Which biaxial strain in the (001) plane brings the volume per atom of Al2PtIr (P4/mmm) to 14.441 Å³, within 0.005 Å³? The answer is sought with PBE in VASP 6.6.1. Calculations are available only at the following settings: 0, +1, +2 and +3 %.

Starting at 0 %, the run gives 14.285 Å³. The value so far is too low. Since stretching a crystal usually gives it more volume, the next run moves to +2 %, which gives 14.423 Å³. Continuing in the same direction, the run at +3 % yields 14.450 Å³. No setting meets the tolerance. The target of 14.441 Å³ lies between the results for the neighbouring settings +2 % and +3 %, but neither is close enough. The nearer one is +3 %, with 14.450 Å³. A straight line between the two results reaches the target at about +2.7 %.